# Required pressure for a target mean nearest-neighbour distance in GaInO3 (P6_3/mmc)

We need the pressure that brings the mean nearest-neighbour distance of GaInO3 (P6_3/mmc) to 1.979 Å, within 0.002 Å. Runs are made with PET-MAD-S 1.6+D3(BJ) in UPET. Results can be obtained only for 0, 3, 6 and 9 GPa.

We begin at 6 GPa and get 1.964 Å. The last result was too low. The next step follows because pressure usually brings the atoms closer together. It is 3 GPa, which gives 1.973 Å. A linear estimate puts the target near 1.0 GPa. The run at 0 GPa, the nearest available, gives 1.983 Å. The target 1.979 Å sits between the results for 0 GPa and 3 GPa. These settings are neighbours, and no setting lies between them. Neither result is within the tolerance. Best result: 1.983 Å, from 0 GPa. Estimated crossing point on a straight line: about 1.2 GPa.